We look for the thickness of a film with (110) faces that gives Li2Se (antifluorite) a mean nearest-neighbour distance of 2.5730 Å, within 0.0050 Å, using MACE-MPA-0 calculations in MACE 0.3.16. The available runs cover 4.3, 8.5, 12.8 and 17 Å and nothing in between.

A first run at 8.5 Å returns 2.5366 Å.
The value is below the target. One point gives no direction, so we try 17 Å next and get 2.5748 Å.
With the target reached within the tolerance, no further runs are needed. In total the search took two runs.